This memo describes a search for the share of S replaced by Te at which PbS (rock salt) has a mean nearest-neighbour distance of 3.044 Å, with a tolerance of 0.010 Å. The calculations use PET-OMAD-S in UPET 0.3.1. Calculations are available only at the following settings: 0, 25, 50, 75 and 100 %.

At 100 %, the initial run gives 3.220 Å. With the first run at the limit of the range giving too high a value, the remaining settings all lie on one side of it. Of these, 75 % is taken next. The result is 3.167 Å.

From a straight line through the previous two points, the target should be reached at roughly 17 %. The next run, at 25 %, gives 3.038 Å. The result agrees with the target of 3.044 Å within the tolerance, so no further runs are needed.